We look for the thickness of a film with (111) faces at which SrF2 (fluorite) has a minimum direct gap of 6.769 eV, within 0.006 eV, using PW91 in SIESTA. The set of possible settings is limited to 6.6, 10, 13.3 and 16.6 Å.

The search begins with a run at 10 Å, which gives 6.786 eV. The result lies too high. A single run shows no direction, so we add one at 16.6 Å, giving 6.742 eV. The target lies between the results at 10 Å and 16.6 Å, so we try 13.3 Å, which lies between them. It gives 6.765 eV. That is close enough to the target of 6.769 eV, and the search stops.